Adjusting the pressure until Nb (bcc) has the required linear thermal expansion coefficient at 300 K

Goal: find the pressure at which Nb (bcc) has a linear thermal expansion coefficient at 300 K of 6.6 ×10⁻⁶/K (±0.1 ×10⁻⁶/K). All runs used PBEsol in Quantum ESPRESSO. Runs are only available at 0, 1.5, 3 and 6 GPa.

A first run at 0 GPa gives 7.2 ×10⁻⁶/K.

The value from the first run, at the edge of the available settings, is too high. That leaves one direction only, and 3 GPa gives 6.6 ×10⁻⁶/K.

That meets the target of 6.6 ×10⁻⁶/K within the tolerance, so no further runs are needed.